# Looking for a crystal with a chosen maximum zone-centre phonon frequency without LO shift among crystals that contain gallium

I tried to identify which of 13 crystals that contain gallium has a maximum zone-centre phonon frequency without LO shift matching 263 cm⁻¹ within 20 cm⁻¹. For this I ran PET-OMat-S calculations in UPET 0.3.1, one candidate at a time. The table below lists the mean nearest-neighbour distance of each candidate, taken from earlier calculations.

```
candidate      structure  mean nearest-neighbour distance (Å)
Ga2Cu2Te3S            C2                                 2.43
Ga3InAsN3             Cm                                 2.07
AlGa2In3P6          P31m                                 2.43
GaPd2              P-62m                                 2.62
GaInPt      half-Heusler                                 2.72
MnGa4FeO8          F-43m                                 2.03
GaCuS2            P4/mmm                                 2.49
Al2Ga2SbN3            Pm                                 2.02
Ta2GaC               R3m                                 2.34
Ga2Si3Ge            F222                                 2.57
Ga2FeO4           spinel                                 2.03
LaGa5Fe           P4/mmm                                 2.69
AlGa4BN6            P3m1                                 1.85
```

For crystals that contain gallium, earlier results suggest that the maximum zone-centre phonon frequency without LO shift is mostly lower when the mean nearest-neighbour distance is larger. I used this rule to pick candidates. I started with MnGa4FeO8, which gave 664 cm⁻¹. The value was too high. I therefore picked Ga2Cu2Te3S, with a larger mean nearest-neighbour distance of 2.43 Å, and got 277 cm⁻¹. So this is the crystal I was searching for, and I stopped at this point.